Which of 9 crystals that contain gallium has a band gap of 3.20 eV, within 0.10 eV? This is answered by calculating the band gap of one candidate at a time, with PBEsol in VASP.

Each candidate's mean atomic mass was available from the start and is listed below.

```
candidate,mean atomic mass (u)
Sc6Al3Ga2InN12 (P-1),32.2
GaInSbP (Pm),84.3
ScGaIn2N4 (C2/m),50.0
Al2Ga3P5 (Cm),41.8
Al2GaN3 (Imm2),27.6
Ga3In2As4N (R3m),75.3
AlGaCoPd (P4mm),65.5
Al4GaBN6 (P3m1),22.7
Ca3GaN3 (P4/mmm),33.1
```

Among crystals that contain gallium, earlier results suggest that the band gap mostly falls as the mean atomic mass rises. The search uses this to choose the next candidate.

The search begins with Al2Ga3P5, which gives 1.35 eV. That is below the target. The next candidate therefore has a lower mean atomic mass: Al4GaBN6, at 22.7 u, which gives 3.50 eV. By a linear estimate from the last two results, the target corresponds to a mean atomic mass near 25.4 u. The closest remaining candidate is Al2GaN3 (27.6 u), which yields 3.20 eV. This crystal fits the search, and no further candidates are needed.